The task: find the share of Tl replaced by Mg at which YTl (CsCl type) has a Grüneisen parameter of 1.6, give or take 0.1. Each trial is a PBEsol calculation run in VASP. The available settings are limited to 0, 33.3, 66.7 and 100 %.

At 0 %, the first calculation gives 2.0. We began at one end of the range and got a value above the target. The search can only continue in one direction now. Trying 66.7 % gives 1.4. A linear estimate from the last two runs puts the target at roughly 44 %. The nearest setting we can use is 33.3 %, which gives 1.6. That is within the tolerance of the target, so no further runs are needed.